# Finding the biaxial strain in the (110) plane at which SrWO4 (I4_1/a) reaches a chosen band gap

Our question concerns SrWO4 (I4_1/a): for which biaxial strain in the (110) plane is its band gap equal to 4.199 eV, within a tolerance of 0.010 eV? We answer it by calculation, using VASP with PBEsol. The calculations can be carried out only at the following settings: -3.6, -2.4, -1.2 and 0 %.

To begin with, we try 0 %, and the result is 4.354 eV. Since the first run sat at the edge of the available settings and its value was too high, the remaining settings all lie on one side. Of these, −1.2 % is tried next and gives 4.301 eV. A linear estimate from the last two runs places the target near −3.5 %. The closest setting we can use is −3.6 %, and there the result is 4.060 eV. Assuming a straight line through the two most recent points, we expect the target at about −2.2 %. The run at −2.4 %, the nearest available setting, gives 4.205 eV. The result meets the target of 4.199 eV within the tolerance, and no further runs are needed.